## Crystals that contain strontium: selection by formation energy

Calculations with PBEsol in the unnamed code, made for one candidate at a time, are used to identify which of 15 crystals that contain strontium has a formation energy of -1.42 eV/atom, within 0.10 eV/atom.

Values of the volume per atom, taken from earlier calculations, are shown for every candidate in the table.

```
candidate,structure,volume per atom (Å³)
SrLaNb2O6,I-42m,12.9
Sr2LaNbO6,Fm-3m,15.7
Sr5Mo5Si6,Cm,23.2
BaSrZrSnO6,P4_2/mmc,14.0
Sr2MgB2O6,C2/m,11.2
Ba2SrS3,Immm,30.0
Sr5W5Si6,Cm,23.0
SrNiF6,R-3m,12.1
SrCd4,I4/mmm,25.8
SrRuO3,cubic perovskite,11.9
SrO2,Cmcm,17.0
Sr2ZnMoO6,I4/m,12.2
SrAuGe3,I4mm,21.2
Sr2NbBiO6,Pmm2,16.7
Sr2TiSnO6,I4/m,12.5
```

For crystals that contain strontium, earlier results indicate that the formation energy is mostly higher where the volume per atom is larger. This trend guides the choice. As a starting point, SrLaNb2O6 is calculated, giving a formation energy of -2.90 eV/atom. Since the result falls short of the target, the next candidate is SrAuGe3, with a larger volume per atom of 21.2 Å³. Its result is -0.46 eV/atom. According to a linear estimate from the last two results, the target corresponds to a volume per atom of about 17.9 Å³. The nearest remaining candidate is SrO2, at 17.0 Å³, which yields -1.95 eV/atom. The search ended without a match. Based on the results gathered and the rule that guided the search, the wanted crystal was expected to have a volume per atom between 17.0 Å³ and 21.2 Å³, yet none of the untried candidates fell within that range. The closest result was that of SrO2, at -1.95 eV/atom.